Pressure as a control parameter for the density of Ge3N4 (P31c)

This section describes a search for the pressure that brings the density of Ge3N4 (P31c) to 5.7 g/cm³, with a tolerance of 0.1 g/cm³. All runs use PBEsol in the unnamed plane-wave code. Runs are possible at the following settings only: 0, 4, 8 and 16 GPa.

A first calculation at 4 GPa yields 5.3 g/cm³.

Because pressure raises the density and the current value is too low, 16 GPa is chosen for the next run. It yields 5.7 g/cm³. The search therefore ends, the target of 5.7 g/cm³ having been reached within the tolerance after two runs.